The task: find, among 10 crystals of space group P3m1 that contain sulfur, a crystal whose minimum direct gap is 0.9 eV within 0.1 eV. We run GLLB-SC in GPAW 26.7.0, one candidate at a time. The atoms sit where a prior r2SCAN relaxation put them. This table gives the known mean atomic mass for every candidate.

```
candidate   mean atomic mass (u)
Zn3HgSeS3                   71.5
Cd3HgSe2S2                  95.0
Zn3CdSeS3                   60.5
Mg2SeS                      39.9
Zn3SeS2                     56.5
Cd4TeSe2S                   95.9
BePb2SeS2                   94.4
Mg5HgS6                     42.9
Mg3Hg3SeS5                  76.2
ZnHgS2                      82.5
```

In earlier results for crystals of space group P3m1 that contain sulfur, the minimum direct gap was mostly smaller where the mean atomic mass was higher. This tells us which candidate to try next. For BePb2SeS2, the first candidate, the minimum direct gap is 2.3 eV. Above the target, so a higher mean atomic mass is next: Cd4TeSe2S with 95.9 u. Result: 0.6 eV. That is too low, so the next pick has a lower mean atomic mass: Cd3HgSe2S2, at 95.0 u. It gives 1.0 eV. This is the crystal we were after, found after three runs.